**Finding a crystal with a target maximum zone-centre phonon frequency without LO shift among crystals that contain caesium**

Among 11 crystals that contain caesium, we look for one whose maximum zone-centre phonon frequency without LO shift comes to 873 cm⁻¹, with a tolerance of 30 cm⁻¹. We compute the maximum zone-centre phonon frequency without LO shift candidate by candidate, using PBE in Quantum ESPRESSO 7.5. Earlier calculations give the mean nearest-neighbour distance of each candidate, as listed below.

| candidate | structure | mean nearest-neighbour distance (Å) |
|---|---|---|
| Cs2ScAgCl6 | Fm-3m | 2.79 |
| CsMgF3 | cubic perovskite | 2.30 |
| Cs3NbO8 | I-42m | 1.93 |
| CsO | Immm | 2.24 |
| CsInI2 | P-3m1 | 3.66 |
| Cs2AgSbCl6 | Fm-3m | 2.92 |
| Cs2HBr | P4/mmm | 3.57 |
| CsTlI2 | P-3m1 | 3.68 |
| CsLiI2 | P-3m1 | 3.32 |
| CsTlICl | P4mm | 3.27 |
| CsAu | CsCl type | 3.78 |

Earlier results for crystals that contain caesium show that those with a larger mean nearest-neighbour distance mostly have a lower maximum zone-centre phonon frequency without LO shift. I use this to guide the choice.

Our first calculation treats CsMgF3 and gives a maximum zone-centre phonon frequency without LO shift of 288 cm⁻¹. Because the result is too low, we move to a smaller mean nearest-neighbour distance and choose Cs3NbO8 (1.93 Å). Its result is 878 cm⁻¹. The result falls within the tolerance, so this is the crystal the search is after.